Using VASP 6.6.1 at the LDA level, I search for the biaxial strain in the (001) plane that brings the minimum direct gap of InN (rock salt) to 1.210 eV, with a tolerance of 0.004 eV. The settings available to me were -2.25, -1.5, -0.75 and 0 %, and I have no results in between.

I start at -2.25 % and obtain 1.249 eV. My first result, obtained at one limit of the settings, exceeded the target. With only one direction left to explore, I ran -0.75 % next and obtained 1.179 eV.

A straight line through the last two runs reaches the target at about -1.41 %. The nearest available setting is -1.5 %, which gives 1.209 eV. This matches the target of 1.210 eV within the tolerance, so I stopped the search after three runs.

For completeness, I list every run in the sequence in which it was carried out.

| strain (%) | minimum direct gap (eV) |
|---|---|
| -2.25 | 1.249 |
| -0.75 | 1.179 |
| -1.5 | 1.209 |